## Screening crystals of space group Cm for a target band gap

The task is to find, among 10 crystals of space group Cm, a crystal whose band gap is 3.0 eV to within 0.1 eV. Each candidate is calculated in turn with PBE, using CP2K. All calculations start from structures that were relaxed with PBEsol in a previous step. The mean atomic mass of every candidate is known in advance and is given in the following table.

| candidate | mean atomic mass (u) |
|---|---|
| Ge2Sb2Te5 | 114.1 |
| Zr3Hf2TiN6 | 63.5 |
| ScGe2Sb3Te4Se4 | 98.7 |
| Ga2AsP | 61.3 |
| CaHfAl5Sb5 | 80.2 |
| Al3Ga2P4N | 35.8 |
| Hf2TiVO8 | 48.6 |
| GaAlN2 | 31.2 |
| GaIn3Sb3P | 101.3 |
| Nb3CrC2 | 59.1 |

For crystals of space group Cm, earlier results suggest that a higher mean atomic mass mostly goes with a smaller band gap. This trend helps us decide which candidate to try next. As a first candidate we take Ge2Sb2Te5, which gives 0.0 eV. Too low. A crystal with a lower mean atomic mass should bring us closer, so we try GaAlN2 with 31.2 u, which gives 3.0 eV. With this result the search is over, because this crystal is the one being sought.